### Which of the crystals of space group R-3m has the wanted elastic constant C33

The task is to find which of 10 crystals of space group R-3m has an elastic constant C33 of 273.4 GPa, within 10.0 GPa. The elastic constant C33 is calculated for one candidate at a time with PET-OMat-S in UPET. Earlier calculations have already provided the volume per atom of these candidates. They are listed here.

| candidate | volume per atom (Å³) |
|---|---|
| Zr3V2CN4 | 10.9 |
| MgSnN2 | 11.6 |
| Li2Al4NiPt | 13.4 |
| HfCdBi2 | 28.4 |
| In2Fe3 | 16.1 |
| Ta2Nb3 | 18.3 |
| AlCoCu2 | 12.4 |
| TlSbTe2 | 35.0 |
| KLaCl4 | 31.0 |
| IrRuSi4 | 15.5 |

In earlier results for crystals of space group R-3m, the elastic constant C33 has mostly been lower where the volume per atom is larger, so the volume per atom serves as a guide for picking candidates.

For the first candidate, AlCoCu2, the calculation gives 241.4 GPa.

That is too low, so the next candidate has a smaller volume per atom: Zr3V2CN4, with 10.9 Å³. It gives 415.2 GPa.

Too high, so we choose a larger volume per atom. The next candidate is MgSnN2 (11.6 Å³), which gives 315.2 GPa.

After three runs, the workflow stops without finding a suitable crystal. The earlier results and the search rule point to a volume per atom between 11.6 Å³ and 12.4 Å³. No candidate left to try lies in that interval, and the nearest value we obtained was 241.4 GPa, for AlCoCu2.